The task is to find which of 12 crystals of four elements reaches a formation energy of -1.55 eV/atom ±0.07 eV/atom. Candidates are run one by one with PBEsol in VASP.

Previous calculations provide the volume per atom for each candidate, listed below.

| candidate | structure | volume per atom (Å³) |
|---|---|---|
| Al8Sb4As3P | R3m | 25.680 |
| AlGa3Sb2As2 | Cm | 25.698 |
| ZrHfTi2N4 | I4/mmm | 10.579 |
| ZrHfNiSi2 | I-4m2 | 16.482 |
| Mg2ZnCdO4 | Amm2 | 13.480 |
| Zr2TaNbN4 | P2_1/m | 11.067 |
| YVNi2Sn2 | R3m | 18.422 |
| AlGa2In2As5 | Cm | 24.803 |
| LaFeAs2O6 | R3m | 16.652 |
| ScGaIn2O6 | P-3m1 | 12.190 |
| Ta2NbWP4 | P3m1 | 15.174 |
| BaMnSO2 | P4/mmm | 14.992 |

For crystals of four elements, previous calculations show volume per atom and formation energy mostly rising together: a larger volume per atom, a higher formation energy. The choice follows from that.

1. First up: Ta2NbWP4, giving -0.91 eV/atom.
2. Above the target. A smaller volume per atom is tried with ZrHfTi2N4 (10.579 Å³), which gives -1.91 eV/atom.
3. Joining the last two results by a straight line, the target falls at a volume per atom of about 12.233 Å³. Next is ScGaIn2O6, at 12.190 Å³: -2.20 eV/atom.
4. That went against the rule of thumb: ScGaIn2O6 is further from the target, so more than the volume per atom matters. As the value fell short of the target, BaMnSO2, whose volume per atom is larger at 14.992 Å³, was calculated next and gave -1.57 eV/atom.

So this one matches -1.55 eV/atom, and the search ends here.